This search targets a volume per atom of 21.862 Å³ (within 0.400 Å³) for SiO2 (I-42d), varying the share of Si replaced by Ti. All runs use SevenNet-0 in SevenNet. Runs can be performed at 0, 25, 50, 75 and 100 %, but not at any intermediate setting.

We start at 25 %, which gives 18.241 Å³.

This is too low, and one run does not show which way to go, so we try 75 %, which gives 22.765 Å³.

The results at 25 % and 75 % bracket the target. At 50 %, between the two, we obtain 20.888 Å³.

The search ends without a match. Results for 50 % and 75 %, two adjacent settings, enclose 21.862 Å³ but both miss the tolerance. We report 75 %, at 22.765 Å³, as the closest, and estimate from a straight line that the target would be reached at about 63 %.